The aim is to find the strain along [001] under uniaxial stress that brings the uniaxial stress of WMoO6 (P2_1/m) to -4.4 GPa, within 0.4 GPa. We answer this with MACE-MPA-0 in MACE. The available settings are limited to -3, -1.5, +1.5 and +3 %.

A first run at -1.5 % gives a value of -2.2 GPa.

The current value is too high. Since more stretching needs more tensile stress, the next run uses -3 % and gives -4.5 GPa. This lies within the tolerance of the target, and the search ends here.